Target electron affinity within a set of sheets that contain sulfur

This section searches 10 sheets that contain sulfur for one with an electron affinity of 4.70 eV within 0.05 eV. Each candidate's electron affinity is calculated in turn with PBEsol+D3(BJ), using GPAW. Note on method: the structures were relaxed with PBE+D3(BJ) ahead of, and independently of, the calculations reported here.

Earlier calculations give the following values of band gap for the candidates.

| candidate | form | band gap (eV) |
|---|---|---|
| Sb4Se3S3 | single layer | 0.5 |
| As2S3 | single layer | 2.2 |
| SnSeS | single layer | 0.9 |
| Ga2SeS | 2 layers | 1.7 |
| ZnPS3 | single layer | 2.2 |
| BiSbS3 | single layer | 0.7 |
| Sb2S3 | single layer | 1.3 |
| Bi2Se2S | parallel, Se over S | 0.5 |
| CaBiS2F | 2 layers | 0.4 |
| InS | turned 180°, S over S | 1.4 |

The choice is guided by earlier results for sheets that contain sulfur, in which a larger band gap usually accompanies a smaller electron affinity.

1. BiSbS3 is taken first, and its electron affinity is 5.24 eV.
2. The result lies above the target. The next choice, Sb2S3, has a larger band gap of 1.3 eV and gives 4.71 eV.

At 4.71 eV, Sb2S3 satisfies the target of 4.70 eV, so the search is complete after two runs.